Task: find the strain along [001] under uniaxial stress at which the minimum direct gap of ZrHf3O8 (I-42m) reaches 4.492 eV, within 0.008 eV. Calculations with PBEsol in GPAW. Runs are available only at 0, +1, +2 and +3 %.

Initial setting 0 %, result 4.328 eV. Result of the first run is below the target. That run already sat at the limit of the range, so the search can only move one way. +1 % gives 4.387 eV. From a linear fit to the last two runs, target near +2.8 %. Closest setting +3 % gives 4.495 eV. This is within the tolerance around the target of 4.492 eV, so the search ends here after three runs.